# A search of films that contain titanium for a chosen density of states near the Fermi level

This entry searches 9 films that contain titanium for one whose density of states near the Fermi level is 1.427 states/eV per atom to within 0.030 states/eV per atom. Candidates are calculated one after another with PBE, using the unnamed code. Values of the mean nearest-neighbour distance from earlier calculations are available for all candidates and are shown below.

```json
[
  {"candidate": "Ti3CoNi2Ge6(110)", "crystal structure": "–", "film": "10 Å, Co at the surface", "mean nearest-neighbour distance (Å)": 2.4360},
  {"candidate": "TiN(001)", "crystal structure": "rock salt", "film": "8.5 Å", "mean nearest-neighbour distance (Å)": 2.0429},
  {"candidate": "TiMo(010)", "crystal structure": "Cmmm", "film": "11.7 Å", "mean nearest-neighbour distance (Å)": 2.6797},
  {"candidate": "Ti8Ni2O5(10-11)", "crystal structure": "–", "film": "11 Å, Ni at the surface", "mean nearest-neighbour distance (Å)": 2.0611},
  {"candidate": "Ti2AlC(11-20)", "crystal structure": "P6_3/mmc", "film": "4.6 Å", "mean nearest-neighbour distance (Å)": 2.2180},
  {"candidate": "Hf2TiCN2(001)", "crystal structure": "I4/mmm", "film": "6.9 Å", "mean nearest-neighbour distance (Å)": 2.1843},
  {"candidate": "HfTiMo2C4(010)", "crystal structure": "C2/m", "film": "4.7 Å", "mean nearest-neighbour distance (Å)": 2.0789},
  {"candidate": "Ti5Nb(010)", "crystal structure": "Cm", "film": "8.5 Å", "mean nearest-neighbour distance (Å)": 2.7413},
  {"candidate": "Ti3CN2(10-10)", "crystal structure": "P-3m1", "film": "7.9 Å", "mean nearest-neighbour distance (Å)": 1.9851}
]
```

The choice is guided by earlier results for films that contain titanium, in which the mean nearest-neighbour distance and the density of states near the Fermi level mostly rise together.

The search opens with HfTiMo2C4(010), for which the result is 0.404 states/eV per atom. Since the result lies below the target, the next candidate should have a larger mean nearest-neighbour distance. The crystal Ti5Nb(010), with 2.7413 Å, gives 1.440 states/eV per atom. With this the result falls inside the tolerance, which identifies the crystal that was looked for.